Calculations with PBE (VASP 6.6.1) are used to find the biaxial strain in the (001) plane that brings the density of Ag2PbO2 (C2/c) to 8.49 g/cm³, within 0.02 g/cm³. Calculations are available only at the following settings: -4.5, -3, -1.5 and 0 %.

An initial run at 0 % gives 8.09 g/cm³.

The current value is too low. Since stretching a crystal usually lowers its density, the next run uses -3 % and gives 8.36 g/cm³.

Taking the last two results as linear gives about -4.4 % for the target. The nearest available setting is -4.5 %, with 8.49 g/cm³.

The target of 8.49 g/cm³ is thus reached within tolerance after three runs.